The aim is to identify, among 14 crystals of space group P-3m1, a crystal whose minimum direct gap is 4.5 eV to within 0.2 eV. Candidates are calculated one after another with r2SCAN+rVV10 using VASP.

The table below lists, for each candidate, the mean nearest-neighbour distance obtained in earlier calculations.

```
candidate,mean nearest-neighbour distance (Å)
Ga2Ge2O5,2.114
Sc2CCl2,2.435
Sb2Se3,2.831
Sc2Ge2Te5,2.908
Ge2P2Te5,2.841
MgH2O2,1.188
BaCd2As2,2.855
LaYAl2O6,1.941
ZnCdSe2,2.549
PtSn4Se10,2.675
GaInTeSe,2.625
K2PtC2,2.092
TiSnS4,2.498
TiSn2Se4S2,2.619
```

In earlier results for crystals of space group P-3m1, the minimum direct gap was mostly smaller when the mean nearest-neighbour distance was larger. This tendency is used to select among the candidates.

The first calculation, for PtSn4Se10, yields 1.2 eV. This result is too low. A crystal with a smaller mean nearest-neighbour distance is therefore next. This is LaYAl2O6, with a mean nearest-neighbour distance of 1.941 Å. It gives 4.4 eV. With this result the target of 4.5 eV is met within the tolerance, and this crystal is therefore the answer.